### Searching among crystals of space group P-62m for a target bulk modulus

Here the question was which of 11 crystals of space group P-62m reaches a bulk modulus of 166.1 GPa, to within 6.0 GPa. The candidates were done one after another with PET-OMat-S in UPET. From earlier calculations, the mean nearest-neighbour distance of each candidate is already known:

| candidate | mean nearest-neighbour distance (Å) |
|---|---|
| NiIrSi | 2.325 |
| CrGaP | 2.431 |
| VPdSi | 2.477 |
| Zr3Ag4Ge2 | 2.723 |
| LaCdIr | 2.938 |
| Ti3Nb3SiGe2 | 2.613 |
| TiMoGe | 2.608 |
| Ti3Pt3Si2Ge | 2.509 |
| ThPtPb | 2.999 |
| LiMg2 | 3.093 |
| Li6CoPb2 | 2.784 |

Among crystals of space group P-62m, a larger mean nearest-neighbour distance has mostly gone with a lower bulk modulus in earlier results. I used that to guide the choice.

For the first run I took Zr3Ag4Ge2, and the result is 113.7 GPa. The result is below the target. I therefore moved to a crystal with a smaller mean nearest-neighbour distance, namely Ti3Pt3Si2Ge (2.509 Å), which gives 173.1 GPa. This is more than the target, which points toward a larger mean nearest-neighbour distance. TiMoGe, with 2.608 Å, gives 168.9 GPa. This crystal is the answer, since its result is within the tolerance of the target.